Calculations with PET-OMat-S in UPET 0.3.1, one candidate at a time, are used to find which of 11 crystals of space group P3m1 has a bulk modulus of 232.49 GPa, allowing 10.00 GPa. What earlier calculations tell us about the volume per atom of the candidates is summarised in this table.

```
candidate   volume per atom (Å³)
Zn6TeS5                    21.63
Li3Au5                     17.06
ZnSiN2                     10.78
AlGaSbP                    25.27
ScAlAs2                    26.19
GaAuBi2                    33.58
Pd2Ir2SiGe                 15.34
Ti2CrMo5N8                  9.77
Mg2Zn2TeS3                 23.97
EuSiN2                     14.18
TaCr2CN2                    9.16
```

For crystals of space group P3m1, previous calculations show that those with a larger volume per atom usually have a lower bulk modulus, and the search makes use of this trend.

For EuSiN2, the first crystal tried, the result is 113.60 GPa. That is too low, so the next candidate should have a smaller volume per atom: TaCr2CN2, with 9.16 Å³. It gives 318.55 GPa. On a linear estimate from the last two results, the target lies at a volume per atom near 11.27 Å³. ZnSiN2, with 10.78 Å³, is the closest of the remaining crystals and gives 161.58 GPa. Joining the last two results with a straight line points to a volume per atom of about 10.05 Å³. Among those still untried, Ti2CrMo5N8 (9.77 Å³) is nearest, and its result is 309.82 GPa. After four runs, the search ends without a match. Judging by the results gathered so far and the rule that steered the search, the crystal we are looking for should have its volume per atom somewhere between 9.77 Å³ and 10.78 Å³, yet none of the candidates still untried falls in that window. The nearest result came from ZnSiN2, at 161.58 GPa.